The runs below seek the strain along [0001] under uniaxial stress at which K4TaSbO6 (P3) has a mean nearest-neighbour distance of 2.187 Å, within 0.001 Å. All of them were carried out with PBE in GPAW. Because runs are possible only at -4.5, -3, -1.5 and 0 %, any setting outside this list lies beyond what the data set can address.

At 0 %, the starting point, the calculation yields 2.206 Å.
The result up to here was too high. Given that stretching a crystal usually moves its atoms apart, the appropriate next setting was -3 %, and it gave 2.193 Å.
A straight line through the last two runs reaches the target at about -4.4 %. The nearest available setting is -4.5 %, and the run there gives 2.187 Å.
This is within the tolerance of the target, so the search ended here after three runs.